Among 9 crystals that contain boron, we look for a minimum direct gap of 7.194 eV, within 0.200 eV, by computing one candidate at a time with r2SCAN in GPAW 26.7.0. The following table gives the known mean atomic mass of each candidate.

| candidate | structure | mean atomic mass (u) |
|---|---|---|
| NaBH4 | Cmcm | 6.3 |
| Al2GaBAs4 | Cm | 54.3 |
| Al2B3Sb5 | Imm2 | 69.5 |
| Y6ScBN8 | P2/m | 43.8 |
| In4BP5 | Cm | 62.5 |
| Sc5BN6 | P3m1 | 26.6 |
| BAsO4 | P3_121 | 25.0 |
| GaBP2 | P3m1 | 35.6 |
| Sr2HgB2O6 | R-3m | 44.9 |

The choice of candidates follows a trend seen in earlier results for crystals that contain boron. In these, a higher mean atomic mass usually comes with a smaller minimum direct gap. Y6ScBN8 comes first, with a calculated minimum direct gap of 0.739 eV. The result lies below the target, which points to NaBH4 with its lower mean atomic mass of 6.3 u. It yields 7.222 eV. This crystal is therefore the one we look for, and the search ends.